**Among crystals that contain tin, one crystal with the wanted minimum direct gap**

The aim is to find, among 12 crystals that contain tin, one with a minimum direct gap of 0.748 eV within 0.100 eV. Candidates are calculated one at a time with LDA in CP2K. The mean nearest-neighbour distance of every candidate is known from previous calculations and is tabulated as follows.

\begin{tabular}{lrr}
\hline
candidate & structure & mean nearest-neighbour distance (Å) \\
\hline
Sc2SnPbO6 & R-3 & 2.07 \\
ZnSnO2 & Cm & 2.06 \\
Ge2SnN4 & P2\_1/m & 1.84 \\
ZnSn2O3 & C2/m & 2.09 \\
CdSnO3 & R-3 & 2.06 \\
Ge2SnTe3 & P3m1 & 2.88 \\
Ag3SnP7 & P2\_1/m & 2.29 \\
ZnSnN2 & R-3m & 2.20 \\
SnPbBi2O6 & R-3 & 2.15 \\
SiSnC3 & R3m & 1.84 \\
Si2Ge4SnPb & I-4 & 2.44 \\
SnF4 & I4/mmm & 1.93 \\
\hline
\end{tabular}

Previous calculations on crystals that contain tin show a tendency for the minimum direct gap to be smaller when the mean nearest-neighbour distance is larger, and this informs the selection. For the first candidate, SnPbBi2O6, the minimum direct gap is found to be 1.424 eV. This is too high, so a crystal with a larger mean nearest-neighbour distance is taken next: Ag3SnP7, whose mean nearest-neighbour distance is 2.29 Å. It gives 0.505 eV. Drawing a straight line through the two latest results gives a mean nearest-neighbour distance of about 2.25 Å. ZnSnN2, with 2.20 Å, is closest among those left and yields 0.795 eV. This crystal fulfils the requirement. No further candidates are examined.